For AlGa2P3 (I-4m2), we want to find the biaxial strain in the (001) plane at which the in-plane stress comes to 0.96 GPa, within 0.20 GPa. We answer this with calculations using MACE-MPA-0 in MACE 0.3.16. The settings available to us are limited to -1.5, -0.75, +0.75 and +1.5 %, so the search has to stay within these values.

We begin at −0.75 %. This first run gives −0.90 GPa. At this point the result is too low. Here a basic fact helps us: more stretching needs more tensile stress. Following it, we choose +0.75 % for the next run and obtain 0.87 GPa. This is close enough to the target of 0.96 GPa, so the search ends after two runs.